I wanted to find the biaxial strain in the (010) plane at which Si3Ge4Sn (Amm2) has a mean nearest-neighbour distance of 2.427 Å, give or take 0.002 Å, and used MACE-MPA-0 in MACE 0.3.16 to get there. My runs are limited to -2.4, -1.2, 0, +1.2 and +2.4 %, with nothing in between.

First I tried 0 %. That gives 2.436 Å. At this point the value is too high. Since stretching a crystal usually moves its atoms apart, I moved to -1.2 %, which gave 2.426 Å.

Since this is within the tolerance, I ended the search here. Between the runs, an interpolation puts exactly 2.427 Å at about -1.08 %.